Which of these 11 crystals that contain tin has an effective electron mass of 0.83 mₑ, within 0.04 mₑ? The effective electron mass is calculated for one candidate at a time with mBJ in VASP 6.6.1. The geometries used here had been relaxed with PBE first.

Earlier calculations give the minimum direct gap for each candidate:

\begin{tabular}{lr}
\hline
candidate & minimum direct gap (eV) \\
\hline
MgTa2SnO8 (Amm2) & 3.6 \\
ZrHf2SnO8 (P-42m) & 5.2 \\
HfCd2SnO6 (R3) & 3.3 \\
SiGe2SnO8 (Pmmm) & 3.1 \\
CdSnO3 (Cm) & 2.1 \\
TaInSn2O6 (P4/mmm) & 2.6 \\
Si2SnS6 (C2) & 2.3 \\
SiGeSn2O8 (C2/m) & 2.7 \\
HfSnO4 (Cmmm) & 3.9 \\
SiGeSn2O8 (Cmm2) & 2.9 \\
SiGeSn2O8 (Pmmm) & 2.5 \\
\hline
\end{tabular}

In earlier results for crystals that contain tin, the effective electron mass was mostly larger where the minimum direct gap was larger. This helps decide which candidate to try. We start with SiGe2SnO8 and get 0.30 mₑ. The last result sits below the target. Next comes HfSnO4, with its larger minimum direct gap of 3.9 eV, and it gives 0.41 mₑ. That is too low, so next is a crystal with a larger minimum direct gap. This is ZrHf2SnO8, at 5.2 eV, and it gives 1.88 mₑ. The window for the minimum direct gap is 3.9 eV to 5.2 eV, based on the results so far and the rule guiding the search. Checked against the untried candidates, it comes up empty. The nearest value we found was 0.41 mₑ, for HfSnO4. The search ends without a match.